Among 10 crystals that contain sulfur, the aim is a maximum zone-centre phonon frequency without LO shift of 331.32 cm⁻¹ within 6.00 cm⁻¹. Candidates are calculated one after another with PET-OMat-S+D3(BJ) in UPET.

Known values of volume per atom, from earlier calculations, are collected in the table below for all candidates.

| candidate | volume per atom (Å³) |
|---|---|
| HfTiS4 (P-3m1) | 19.95 |
| BiSeS (C2/m) | 24.66 |
| MoS2 (R3m) | 17.46 |
| Zn2BeSe2S (Imm2) | 19.50 |
| PtSnSe2S2 (Pm) | 21.11 |
| TiSn2Se3S3 (P3m1) | 22.75 |
| Pt2Sn2SeS7 (Cm) | 20.88 |
| Hg3TeSeS (P3m1) | 30.11 |
| MnCdS2 (Cm) | 23.08 |
| GeSnSeS3 (P3m1) | 21.97 |

In earlier results for crystals that contain sulfur, those with a larger volume per atom were mostly the ones with a lower maximum zone-centre phonon frequency without LO shift. This is used to pick the next candidate. First comes GeSnSeS3, whose maximum zone-centre phonon frequency without LO shift comes out as 369.83 cm⁻¹. With the value above the target, TiSn2Se3S3 is tried next for its larger volume per atom of 22.75 Å³. The result is 335.00 cm⁻¹. This is the crystal that was looked for, and the search ends here.